The question was which of 13 crystals of space group Cm had a minimum direct gap of 0.7 eV, within 0.1 eV. We calculated the minimum direct gap one candidate at a time, with PBE in VASP. The geometries came from an earlier relaxation with PBEsol.

The table below lists the known mean atomic mass of each candidate.

| candidate | mean atomic mass (u) |
|---|---|
| HfTi3O8 | 37.5 |
| AlGaIn2As4 | 78.3 |
| GaAl3N4 | 25.8 |
| GaInN2 | 53.1 |
| Si7Ge5 | 46.6 |
| AlGaIn3P5 | 59.6 |
| Sc3SbTe3Se3 | 87.6 |
| Si3Ge3SnC | 54.1 |
| InBN2 | 38.4 |
| Y2HfSiO7 | 45.1 |
| AlGaIn3N5 | 51.1 |
| Ag2P2Te3S3 | 75.7 |
| TaNbAl2O8 | 38.0 |

For crystals of space group Cm, earlier data linked mean atomic mass and minimum direct gap. A higher mean atomic mass mostly came with a smaller minimum direct gap. That guided which candidate we tried. The search began with GaInN2, which gave 0.5 eV. That was too low. So a crystal with a lower mean atomic mass came next: AlGaIn3N5, with 51.1 u. It gave 0.4 eV. This time the rule of thumb failed. AlGaIn3N5 was further from the target. So mean atomic mass was not all that counted, and we continued. Since the value falls short, we try Si7Ge5, whose mean atomic mass is lower at 46.6 u. It gives 0.7 eV. That result lay within the tolerance. This was the crystal looked for, found after three runs.